At what strain along [001] under uniaxial stress does Li2TiNiS4 (P2/m) have a density of states near the Fermi level of 0.54 states/eV per atom, within 0.01 states/eV per atom? PBEsol runs in GPAW 26.7.0 are used to find out. The available settings are -2, -1, 0, +1 and +2 %, and nothing in between can be run.

At 0 %, the first result is 0.50 states/eV per atom. Below target. A second run at -2 % is needed to see the direction, and it gives 0.58 states/eV per atom. From the last two runs, a linear estimate gives roughly -1.0 %. -1 % is the nearest setting on offer, and it yields 0.54 states/eV per atom. Close enough to 0.54 states/eV per atom. The search stops after three runs.